Finding a crystal with a given density among crystals that contain germanium

This search looks among 12 crystals that contain germanium for a density of 5.18 g/cm³ within 0.20 g/cm³. Candidates are taken one by one, and each is calculated with PBE in the unnamed plane-wave code.

We already have the mean atomic mass for each crystal, as follows.

| candidate | mean atomic mass (u) |
|---|---|
| TiGe (R-3m) | 60.25 |
| RbGe4 (Cmmm) | 75.20 |
| InGe3O3 (Cm) | 54.39 |
| NiGe (Pmma) | 65.66 |
| Ge2Cl (antifluorite) | 60.24 |
| GeB4P (F-43m) | 24.47 |
| Ga2GeO2 (P6/mmm) | 48.81 |
| GeI (R-3m) | 99.77 |
| PtGe3 (P4/mmm) | 103.24 |
| Ge2Se (R3m) | 74.74 |
| Si2Ge3 (P6/mmm) | 54.81 |
| Ge2Sb2Se (P-6m2) | 93.55 |

Among crystals that contain germanium, a higher mean atomic mass has mostly gone with a higher density in earlier results. This guides which candidate to try next.

The first candidate is GeB4P, and its density comes out as 3.10 g/cm³. The result is too low. Going to a higher mean atomic mass leads us to Ga2GeO2 (mean atomic mass 48.81 u), with a result of 3.66 g/cm³. Because the last result is too low, the next choice is NiGe, a crystal with a higher mean atomic mass (65.66 u). It gives 8.19 g/cm³. We next take InGe3O3, whose mean atomic mass of 54.39 u is closest to the linear estimate of 54.46 u from the last two results. It gives 4.82 g/cm³. From a straight line through the two most recent results, the target corresponds to a mean atomic mass of about 55.59 u. The closest remaining crystal is Si2Ge3 (54.81 u), with a result of 5.07 g/cm³. This matches the target of 5.18 g/cm³ within the tolerance, so this crystal is the one we were looking for, found after five runs.